Biaxial strain in the (001) plane as a means of setting the volume per atom of SiSn (rock salt)

This entry records the search for the biaxial strain in the (001) plane at which the volume per atom of SiSn (rock salt) reaches 21.882 Å³, within 0.060 Å³. Each run is a PBE calculation performed in GPAW 26.7.0. Calculations are available only at the following settings: -1.5, -0.75, 0, +0.75 and +1.5 %.

A first calculation at 0 % returns 22.508 Å³. So far the result is too high. It is known that stretching a crystal usually gives it more volume. The search therefore moves to -1.5 %, which yields 21.876 Å³. This value meets the target of 21.882 Å³ within the tolerance, which concludes the search. If the runs are interpolated, a value of precisely 21.882 Å³ corresponds to a setting of approximately -1.486 %.